## On the thickness of a film with (11-20) faces needed for a given mean nearest-neighbour distance in MgCdTe2 (R3m)

For MgCdTe2 (R3m), the aim is a mean nearest-neighbour distance of 2.7583 Å, within 0.0010 Å, and the thickness of a film with (11-20) faces needed for it is sought through calculations with PET-OMAD-S in UPET. Runs could be performed at 4.6, 6.9, 9.2 and 11.4 Å and at no other settings.

At 4.6 Å, the first run yields 2.7320 Å. With the first run placed at the extreme end of the range and its result too low, the search could only move in one direction. 9.2 Å was therefore tried next, giving 2.7527 Å. Although the last step moved in the right direction, it fell short, and a run further on at 11.4 Å gives 2.7589 Å. Since this is within the tolerance of the target value, the search was complete after three runs.